We look for the shear strain between [1-100] and [11-20] at which NbN (WC type) has a mean nearest-neighbour distance of 2.2365 Å. A deviation of up to 0.0009 Å is accepted. Each run is a PET-OMat-S calculation with UPET 0.3.1. Runs can be done at 0, +1.2, +2.4 and +3.6 % and nowhere else. Any answer has to come from one of these settings.

Starting point: +1.2 %. This gives 2.2431 Å.

The value is above the target. To find the direction, a second run is made at 0 %. The result is 2.2469 Å.

From a linear estimate, the target lies at about +3.3 %. We pick +3.6 %, the nearest available setting, and get 2.2339 Å.

The last two runs suggest, by a straight line, a setting of about +2.9 %. The closest we can use is +2.4 %. It gives 2.2385 Å.

+2.4 % and +3.6 % are neighbours among the available settings. Their results bracket the target of 2.2365 Å. Neither result is close enough. The better of the two is +2.4 %, which gives 2.2385 Å. On a straight line between them, the target would sit at about +2.9 %.

This table gathers all runs described so far. Each row is one run, in order.

```
strain (%)  mean nearest-neighbour distance (Å)
1.2                                      2.2431
0                                        2.2469
3.6                                      2.2339
2.4                                      2.2385
```